**Search among crystals that contain nitrogen for a specified basal-plane product of resistivity and mean free path**

From a set of 11 crystals that contain nitrogen, a crystal with a basal-plane product of resistivity and mean free path of 7.1 ×10⁻¹⁶ Ω m² (tolerance 0.3 ×10⁻¹⁶ Ω m²) is sought. The calculations are carried out with r2SCAN in the unnamed plane-wave code, for one candidate at a time.

For each candidate, the volume per atom is available from earlier work and appears in the table below.

| candidate | structure | volume per atom (Å³) |
|---|---|---|
| Ti2MoCN2 | I4/mmm | 9.8 |
| Hf2CN | P-3m1 | 12.1 |
| Ti2N | CdI2 type | 12.3 |
| Zr2TaC2N | P3m1 | 12.1 |
| Ti3C2N | P-3m1 | 9.9 |
| Ti2Ta2CN | P3m1 | 13.2 |
| LaHfN2 | R-3m | 14.3 |
| Zr2HfCN2 | I4/mmm | 12.2 |
| Hf3C2N | P-3m1 | 12.2 |
| Zr3C2N | P-3m1 | 12.8 |
| Zr2HfN3 | P-3m1 | 11.9 |

Previous results for crystals that contain nitrogen suggest that the basal-plane product of resistivity and mean free path is mostly larger when the volume per atom is larger, and the candidates are chosen accordingly. Calculated first, Zr2HfCN2 gives a basal-plane product of resistivity and mean free path of 9.0 ×10⁻¹⁶ Ω m². That is too high, so the next candidate has a smaller volume per atom: Zr2HfN3, at 11.9 Å³. It gives 7.1 ×10⁻¹⁶ Ω m². This lies within the tolerance around the target of 7.1 ×10⁻¹⁶ Ω m², so this crystal is the one sought. The search required two runs.